The question addressed here is which of 11 crystals of four elements has a formation energy of -1.6613 eV/atom, within 0.0600 eV/atom. The formation energy is calculated with PBE in GPAW 26.7.0 for one candidate at a time.

Previous calculations supply the mean nearest-neighbour distance of all candidates considered here, which are listed in the following table.

```
candidate            mean nearest-neighbour distance (Å)
CsRb3I2Br2 (I4/mmm)                                3.633
ScAlGa2As4 (Pc)                                    2.507
Al7Ga2As6P3 (Cm)                                   2.434
In4TeSe2S (Cm)                                     2.785
ReMo3Sb2S4 (Pm)                                    2.452
SrAl2PbO6 (Imm2)                                   1.994
MgZn2CdO4 (Amm2)                                   2.012
PtIr2RuSi4 (Pm)                                    2.433
Al2GeSnO6 (R3)                                     1.958
KTiSO (Pmm2)                                       2.235
HfSnPb2O6 (R3m)                                    2.136
```

For crystals of four elements, earlier results indicate that a larger mean nearest-neighbour distance mostly comes with a higher formation energy. This relation is used to direct the search.

For the first candidate, ScAlGa2As4, the result is -0.4663 eV/atom.

With the value too high, the next choice is Al2GeSnO6, which has a smaller mean nearest-neighbour distance of 1.958 Å and gives -2.0103 eV/atom.

From a straight line through the last two results, the target should correspond to a mean nearest-neighbour distance of roughly 2.082 Å, and the nearest remaining candidate, HfSnPb2O6 with 2.136 Å, gives -1.9473 eV/atom.

Since this is too low, a crystal with a larger mean nearest-neighbour distance is taken next: KTiSO, with a mean nearest-neighbour distance of 2.235 Å, which gives -1.6596 eV/atom.

This crystal is therefore the one that was sought, and the search ends here.